### Searching crystals of space group I-4 for a chosen effective electron mass

Which of 8 crystals of space group I-4 has an effective electron mass of 0.26 mₑ, within 0.01 mₑ? To find out, we calculate the effective electron mass with AK13 in VASP 6.6.1, one candidate at a time. These calculations start from structures that had already been relaxed with another method, r2SCAN.

The table below collects the band gap of each candidate, taken from earlier calculations.

| candidate | band gap (eV) |
|---|---|
| Zn2GePbP4 | 0.914 |
| NaCdAgSiS4 | 3.018 |
| Mg2SiGeP4 | 2.341 |
| BeAu2SnS4 | 0.780 |
| CdAgAuSiS4 | 1.887 |
| Zn2SiGeP4 | 1.907 |
| BeAg2SnS4 | 1.929 |
| MgZnSiGeP4 | 2.152 |

Among crystals of space group I-4, a larger band gap has mostly gone together with a larger effective electron mass in earlier results. That helps decide which candidate to try.

Our first calculation, for Zn2SiGeP4, gives 0.60 mₑ. The value lies above the target. A crystal with a smaller band gap should help, so BeAu2SnS4 (0.780 eV) is next, giving 0.21 mₑ. On a straight line through the last two results, the target falls at a band gap of about 0.924 eV. So we try Zn2GePbP4, the closest one left at 0.914 eV, and get 0.26 mₑ. With this result, the search is over: this is the crystal we wanted, found after three runs.